At which pressure does the lattice parameter a of AuSn (NiAs type) reach 4.291 Å, within 0.003 Å? I answered this with revTPSS calculations in VASP 6.6.1. Runs are possible at 0, 1, 2 and 4 GPa and at no other settings.

Starting at 0 GPa, I get 4.327 Å. The result so far is too high. Since pressure usually shortens the lattice parameters, I moved to 2 GPa, which gives 4.293 Å. The target of 4.291 Å is met within the tolerance, and the search stops.